### Finding the strain along [100] under uniaxial stress that gives YAlGaN3 (Cm) a chosen volume per atom

This search asks which strain along [100] under uniaxial stress gives YAlGaN3 (Cm) a volume per atom of 13.155 Å³, with a tolerance of 0.010 Å³. The answer comes from a series of calculations with MACE-MPA-0 in MACE 0.3.16. Only -1.5, 0, +1.5 and +3 % are available as settings for the runs, and any answer must be chosen from among them.

The first run is made at 0 % and gives a value of 13.028 Å³.

Since the result so far is too low and since stretching a crystal usually gives it more volume, the sensible next step is +3 %. Running it gives 13.159 Å³. That is close enough to 13.155 Å³, so the answer is +3 %, where the value is 13.159 Å³. Altogether we needed two runs.